At which share of Zn replaced by Mg does the lattice parameter a of ZnO (rock salt) reach 4.231 Å, within 0.002 Å? I answer this with PBEsol calculations in GPAW 26.7.0. Only the following settings can be used for a run: 0, 12.5, 62.5, 75 and 100 %.

I start at 12.5 %, which gives 4.260 Å. This is too high. To learn which way to move, I run a second point at 0 %, which gives 4.265 Å.

A linear estimate from the last two runs puts the target near 85 %, so I run at 75 %, the closest setting available. It gives 4.232 Å. The value is within the tolerance, which completes the search in three runs.

All runs described so far are summarized below, listed in the order they were made.

| share replaced (%) | a (Å) |
|---|---|
| 12.5 | 4.260 |
| 0 | 4.265 |
| 75 | 4.232 |